Dependence of the density of Ni (fcc) on pressure

For Ni (fcc), the pressure is sought that gives a density of 9.64 g/cm³, with a tolerance of 0.02 g/cm³. All runs use PBEsol in VASP 6.6.1. The protocol allows calculations at 0, 3, 6 and 12 GPa and at no intermediate or further settings.

The first run is made at 0 GPa and gives 9.40 g/cm³. The current result is too low. It is known that pressure raises the density, so the search moves to 3 GPa, where the value is 9.52 g/cm³. Drawing a straight line through the two latest results puts the target near 6.0 GPa, so the next run is at 6 GPa. It gives 9.64 g/cm³. With this result inside the tolerance, the search is concluded.